Pressure as a control parameter for the lattice parameter a of HgTe (rock salt)

At which pressure does the lattice parameter a of HgTe (rock salt) reach 6.064 Å, within 0.006 Å? This section answers the question with r2SCAN calculations in VASP 6.6.1. Calculations are available only at 0, 1, 2, 3 and 4 GPa.

A first calculation at 2 GPa yields 6.029 Å. It is known that pressure usually shortens the lattice parameters. Given a result that is too low, the search continued with 0 GPa, which gave 6.097 Å. A straight line through the last two runs reaches the target at about 1.0 GPa. The nearest available setting is 1 GPa, which gives 6.061 Å. The value falls within the tolerance, which ends the search after three runs.